We want the mean nearest-neighbour distance of GaInAsP (P3m1) to be 2.4700 Å, within 0.0010 Å, and vary the biaxial strain in the (0001) plane to get there. The calculations use GFN1-xTB in tblite. The calculations are limited to -2.4, -1.6, -0.8 and 0 %, and no other settings are possible.

Run 1 is at -2.4 %. It gives 2.4530 Å.

The value so far is too low. Since stretching a crystal usually moves its atoms apart, the next setting should lie on the side that corrects this, so the next run uses -1.6 %. It gives 2.4617 Å.

From the last two results, a straight line meets the target at roughly -0.84 %. The run at -0.8 %, the closest available, gives 2.4696 Å.

With 2.4696 Å at -0.8 %, the target is met. In total three runs were made.